The question is at which biaxial strain in the (0001) plane the density of states near the Fermi level of VWSe2S2 (P-6m2) reaches 0.257 states/eV per atom, within 0.005 states/eV per atom. Calculations with PBE+D3(BJ) in VASP 6.6.1 answer it. Runs are available only at -3, -2, -1 and 0 %.

The search starts at 0 %. The result is 0.248 states/eV per atom. The starting setting was the most extreme one available. Its value fell short of the target. Settings on the far side do not exist, so the search moved the other way. With -2 %, the value is 0.300 states/eV per atom.

The runs at -2 % and 0 % lie on either side of the target. The next setting, -1 %, lies between them. The result is 0.273 states/eV per atom. The search ends without a match. The target of 0.257 states/eV per atom falls between the results for -1 % and 0 %. These are adjacent settings. Neither is within the tolerance. 0 % comes closest, at 0.248 states/eV per atom. Interpolating linearly gives about -0.4 %.

The runs are summarized in the table below. They appear in the order in which they were carried out.

```
strain (%),DOS within 0.2 eV of the Fermi level (states/eV per atom)
0,0.248
-2,0.300
-1,0.273
```